# A step-by-step search among crystals of space group Cm that contain sulfur for a target density

Here is our question. Which of 13 crystals of space group Cm that contain sulfur has a density of 5.25 g/cm³, within 0.10 g/cm³? We calculate the density for one candidate at a time, using PET-OMat-S+D3(BJ) in UPET. Here are the candidates with their mean atomic mass. These values are known in advance.

```
candidate      mean atomic mass (u)
As4Te3S3                       77.9
Cd5PbTeSe3S2                   99.8
ZrHfSeS3                       74.1
Bi4Te3S3                      131.5
Sb2As2Te3S3                    87.2
Al6Se5S                        49.1
ScBi2SbTe3S3                  106.4
Ga2In2Se3S                     79.8
K2Na2H4SeS3                    25.3
TiSn3SeS7                      58.9
Sb4Te3S3                       96.6
Al2GaIn3Se3S3                  66.8
Sn3SeS5                        66.2
```

Here is a useful pattern from earlier results. Among crystals of space group Cm that contain sulfur, the density is mostly higher when the mean atomic mass is higher. This guides the search. First we calculate K2Na2H4SeS3. The result is 2.10 g/cm³. This falls short of the target. Next we look for a higher mean atomic mass. We take Sb2As2Te3S3, whose mean atomic mass is 87.2 u. It yields 5.67 g/cm³. A straight line through the last two results puts the target at a mean atomic mass of about 79.9 u. Of the remaining candidates, Ga2In2Se3S comes nearest (79.8 u), and it gives 5.08 g/cm³. This search ends without finding the wanted crystal. The results so far narrow the mean atomic mass down to a range. The search rule narrows it in the same way. That range runs from 79.8 u to 87.2 u. No untried candidate has a mean atomic mass inside it. The closest we came was Ga2In2Se3S, at 5.08 g/cm³.